Candidates: 11 crystals that contain oxygen. Wanted: a volume per atom of 17.3 Å³, allowing 0.3 Å³. Each is calculated in turn with PBE+D3(BJ) in VASP. The mean atomic mass of each candidate is already known:

```
candidate	mean atomic mass (u)
SiO2 (P6_3mc)	20
MnO2 (C2/m)	29
CoO (WC type)	37
HfIn4SiO6 (C2)	63
InMoSbO6 (P2_12_12)	48
CuO (C2/c)	40
C3O (P4/mmm)	13
SnO (Pmmn)	67
CuO (rock salt)	40
SrO (NiAs type)	52
SO (R3m)	24
```

Past results for crystals that contain oxygen: where the mean atomic mass is higher, the volume per atom is mostly larger too. Choosing candidates on that basis. Run 1: SiO2, with a volume per atom of 9.5 Å³. The value is too low, so the next pick has a higher mean atomic mass. HfIn4SiO6, with 63 u, gives 15.2 Å³. Result below target. Next candidate SnO, whose mean atomic mass of 67 u is higher. It gives 17.3 Å³. Match found: this is the crystal that was looked for. Search closed.